### A target effective electron mass among crystals that contain aluminium

Among 9 crystals that contain aluminium, I looked for one with an effective electron mass of 0.20 mₑ, within 0.02 mₑ. I calculated the effective electron mass with PW91 in GPAW, one candidate at a time. The structures used here had already been relaxed with PBEsol.

The table below lists the band gap of each candidate, taken from earlier calculations.

| candidate | structure | band gap (eV) |
|---|---|---|
| AlCuO2 | P6_3/mmc | 2.0 |
| GaAl3N4 | Cm | 3.6 |
| ScAl2BiO6 | R32 | 2.5 |
| ScAlCu2O4 | P-3m1 | 2.0 |
| Al2In2SbP3 | Amm2 | 0.6 |
| Al2CdTe2Se2 | Ama2 | 0.6 |
| AlGaCdS4 | I-4 | 2.5 |
| AlGaIn2O6 | R3 | 2.2 |
| Al2CdTe2Se2 | P1 | 0.5 |

For crystals that contain aluminium, the earlier data suggest a pattern: the band gap and the effective electron mass mostly rise together. So when I needed a larger effective electron mass, I looked at candidates with a larger band gap.

I calculated GaAl3N4 first. The result was 0.28 mₑ. Since the result was too high, the next candidate needed a smaller band gap. I chose AlGaCdS4, with 2.5 eV, and got 0.24 mₑ. That is too high, so I moved to a crystal with a smaller band gap: AlCuO2, at 2.0 eV. It gave 0.69 mₑ. The result for AlCuO2 moved away from the target, against the rule of thumb, so the band gap is not all that counts here. I carried on with the search regardless. To bring the value down, I turned to a crystal with a smaller band gap. That was Al2CdTe2Se2 (P1), at 0.5 eV, which gave 0.20 mₑ. Since this result is within the tolerance, I stopped here. This is the crystal the search was for.